**Finding the pressure that gives WO3 (P6/mmm) a chosen band gap**

We want to find the pressure at which WO3 (P6/mmm) has a band gap of 1.06 eV, within 0.01 eV. To find it, we use calculations with r2SCAN, carried out in VASP 6.6.1. The crystal structures were relaxed beforehand with PBEsol, a different method from the one used for these values. Calculations are available only at the following settings: 0, 5, 10, 15 and 20 GPa.

At 0 GPa, the first calculation gives 0.97 eV. Since the first run already sat at one end of the range of settings and its value was too low, the remaining candidates all lie on one side of it. Of these, 5 GPa comes next, and it gives 1.00 eV. From a straight line through the two most recent results, the target lies at about 15.0 GPa. So the next run is at 15 GPa, the nearest available setting. It gives 1.06 eV. With this, the target of 1.06 eV is met within the tolerance, and the search is complete.